Here, CHGNet 0.3.0+D3(BJ) calculations in the chgnet package locate the biaxial strain in the (0001) plane that gives Ga4TeSe2S (R3m) an in-plane stress of -1.23 GPa to within 0.10 GPa. Runs are possible at -2.4, -1.2, +1.2 and +2.4 % only.

The first run, at +2.4 %, gives 1.21 GPa. The value so far is too high. Since more stretching needs more tensile stress, the search moves to +1.2 %, which gives 0.43 GPa. The last two runs, joined by a straight line, point to about -1.4 %. The search takes -1.2 %, the nearest available, and obtains -0.99 GPa. The direction is right, the step too small. The next run, at -2.4 %, gives -1.65 GPa. The search ends without a match. The results for -2.4 % and -1.2 %, two adjacent settings, enclose -1.23 GPa but both miss the tolerance. Of the two, -1.2 % comes closest with -0.99 GPa. Interpolating linearly between them gives an estimate of about -1.6 %.

The runs above are summarized in the next table, in the order in which they took place.

\begin{tabular}{lr}
\hline
strain (\%) & in-plane stress (GPa) \\
\hline
2.4 & 1.21 \\
1.2 & 0.43 \\
-1.2 & -0.99 \\
-2.4 & -1.65 \\
\hline
\end{tabular}